For ZnO (zinc blende), the aim was to find the biaxial strain in the (111) plane at which the Poisson's ratio came to 0.357, to within 0.002. This was done by calculations with PBEsol, using Quantum ESPRESSO. Calculations could be performed at 0, +1, +2 and +3 %, and at these settings alone.

The search began at 0 %, where the value came out at 0.379. The first run used the extreme setting at one end of the available range, and its value was already too high. Only settings on one side of it could therefore bring the value down, and the next run used +2 %, which gave 0.358. This lay within the tolerance of the target, and the search ended there after two runs.